At which pressure does the mean nearest-neighbour distance of Cd5TeSe2S2 (I-4m2) reach 2.5797 Å, within 0.0020 Å? Calculations with Stillinger-Weber in LAMMPS should answer this. The available settings are 0, 0.5, 1 and 2 GPa, and no others.

The search begins at 0 GPa, with a result of 2.5941 Å. The value so far is too high. Since pressure usually brings the atoms closer together, the next setting to try is 1 GPa. It gives 2.5784 Å. That matches 2.5797 Å within the tolerance, so no more runs are needed.